# Finding the biaxial strain in the (0001) plane that gives ScGeSbTe4 (R3m) the right density

At what biaxial strain in the (0001) plane does ScGeSbTe4 (R3m) arrive at a density of 5.85 g/cm³, give or take 0.01 g/cm³? The search below answers this with rev-vdW-DF2 calculations in VASP. Because runs can only be performed at -1.6, -0.8, 0, +0.8 and +1.6 %, the question comes down to choosing among these settings.

At 0 %, the opening run comes out at 5.93 g/cm³. So far the result is too high. Physics offers a guide here: stretching a crystal usually lowers its density. Following that hint, the next run uses +0.8 % and yields 5.89 g/cm³. Fitting a straight line to the last two points puts the target near +1.60 %. At +1.6 %, the nearest setting available, the result is 5.84 g/cm³. With that, the target of 5.85 g/cm³ is met within the tolerance, and three runs turned out to be enough.